This entry seeks the share of P replaced by N at which AlGa5As3P3 (Pm) has a Young's modulus of 144.9 GPa. A deviation of 2.0 GPa is accepted. The runs use PET-MAD-S 1.6 in UPET. Only the settings 0, 33.3, 66.7 and 100 % are available for runs.

Starting at 0 % gives a value of 109.5 GPa.

The opening run used the extreme setting at one end. Its value lay below the target. The remaining candidates all lie on one side of it. Of these, 33.3 % comes next. It yields 115.7 GPa.

The direction was right, the step too short. A run at 66.7 % goes further. The result is 130.5 GPa.

A linear estimate from the last two runs puts the target near 99 %. The run is made at 100 %, the closest setting. The result is 144.5 GPa.

The tolerance is met. The search is complete after four runs.